We have 13 crystals that contain rhodium and want one with a Fermi velocity of 3.545 ×10⁵ m/s, give or take 0.060 ×10⁵ m/s. Each candidate gets its own r2SCAN calculation in the unnamed code. The atomic positions and cell shapes are relaxed beforehand with PBEsol.

The following table gives the known mean atomic mass of each candidate.

```json
[
  {"candidate": "InRh", "structure": "CsCl type", "mean atomic mass (u)": 108.86},
  {"candidate": "CoNi2Rh", "structure": "C2/m", "mean atomic mass (u)": 69.81},
  {"candidate": "CoPt2Rh", "structure": "C2/m", "mean atomic mass (u)": 138.00},
  {"candidate": "TiAlRhIr", "structure": "P4mm", "mean atomic mass (u)": 92.49},
  {"candidate": "CoRhIr2", "structure": "C2/m", "mean atomic mass (u)": 136.57},
  {"candidate": "RhMo", "structure": "R-3m", "mean atomic mass (u)": 99.43},
  {"candidate": "Co2RhW", "structure": "P4/mmm", "mean atomic mass (u)": 101.15},
  {"candidate": "Ti2CuRh", "structure": "P4mm", "mean atomic mass (u)": 65.55},
  {"candidate": "TiAlCuRh", "structure": "P4mm", "mean atomic mass (u)": 60.33},
  {"candidate": "TaCo2Rh", "structure": "P4/mmm", "mean atomic mass (u)": 100.43},
  {"candidate": "CoPd2Rh", "structure": "C2/m", "mean atomic mass (u)": 93.67},
  {"candidate": "CoRh", "structure": "C2/m", "mean atomic mass (u)": 80.92},
  {"candidate": "TiAlCoRh", "structure": "P4mm", "mean atomic mass (u)": 59.17}
]
```

In earlier results for crystals that contain rhodium, candidates whose mean atomic mass is higher mostly have a Fermi velocity that is higher. This guides which one the search tries.

The search starts with TiAlCuRh. Its Fermi velocity is 3.458 ×10⁵ m/s. That is too low, so we pick a crystal with a higher mean atomic mass: Ti2CuRh, with 65.55 u. It gives 2.761 ×10⁵ m/s. Against expectation, Ti2CuRh takes the result further from the target. The mean atomic mass clearly does not settle everything, and the search goes on. To raise the value, we try TiAlRhIr, with a mean atomic mass of 92.49 u, which is higher. It returns 3.293 ×10⁵ m/s. Drawing a straight line through the latest two points, we expect the target at a mean atomic mass of about 105.25 u. InRh, with 108.86 u, is the nearest choice and returns 4.064 ×10⁵ m/s. The last two results, joined by a straight line, suggest a mean atomic mass of about 97.84 u. Among those left, RhMo (99.43 u) fits best. Its result is 6.333 ×10⁵ m/s. The result for RhMo moves away from the target, against the rule of thumb, so the mean atomic mass is not all that counts. The search continues. To bring the value down, we try CoPd2Rh, with a mean atomic mass of 93.67 u, which is lower. It returns 3.579 ×10⁵ m/s. The result meets the target of 3.545 ×10⁵ m/s, so this crystal is the answer.